## Screening crystals of space group Fm-3m for a chosen value of the effective electron mass

We have 10 crystals of space group Fm-3m and want one with an effective electron mass of 0.470 mₑ, give or take 0.010 mₑ. The effective electron mass is obtained from PBEsol calculations in GPAW, for one candidate after another.

From earlier calculations, the candidates have these values of band gap:

| candidate | band gap (eV) |
|---|---|
| RbNa2BiI6 | 2.5 |
| Ca2ZrPbO6 | 3.0 |
| Sr2ScTaO6 | 3.1 |
| Cs2PtI6 | 0.3 |
| TaAlGe2O6 | 2.0 |
| RbKMg2F6 | 7.1 |
| MgZnTl2H6 | 0.6 |
| Cs3Sb | 0.9 |
| K2NbSbO6 | 2.4 |
| Ba2TaAlO6 | 3.6 |

Earlier results for crystals of space group Fm-3m show that those with a larger band gap mostly have a larger effective electron mass. This guides the choice of the next candidate. We calculate K2NbSbO6 first and obtain 0.349 mₑ. The result lies below the target. We therefore move to Ba2TaAlO6, with a larger band gap of 3.6 eV, and obtain 0.817 mₑ. A straight line through the last two results puts the target at a band gap of about 2.7 eV. Of the candidates left, RbNa2BiI6 comes nearest (2.5 eV), and it gives 0.476 mₑ. This result is within the tolerance of the target value, so the search stops, having needed three runs.